The question is which thickness of a film with (110) faces brings the band gap of CdS (zinc blende) to 1.66 eV, within 0.04 eV. It is answered by PBE calculations carried out with Quantum ESPRESSO 7.5. Runs are available at 4.1, 8.3, 12.4 and 16.5 Å and at no intermediate or further settings.

The first run, at 4.1 Å, gives 2.06 eV.

With the first run at the edge of the range giving too high a value, the search could only move in one direction. 8.3 Å was therefore used next and gave 1.64 eV.

This is within the tolerance, so the search ends after two runs.